InSb (zinc blende): setting the lattice parameter a by adjusting the share of Sb replaced by As

The aim was a lattice parameter a of 6.3148 Å for InSb (zinc blende), within 0.0200 Å, by adjusting the share of Sb replaced by As. All runs were PBE calculations in VASP. We can run at 0, 25, 50, 75 and 100 %, but not at anything in between or beyond those.

At 50 %, the starting point, the result was 6.4151 Å. Too high, then, though from one point there's no telling which way to go. I therefore did a second run at 25 %, which came out at 6.5273 Å. Fitting a straight line to the last two runs points to about 72 %. The run at 75 %, as close to that as the settings allow, gave 6.3041 Å. That falls within the tolerance, so no further runs were needed.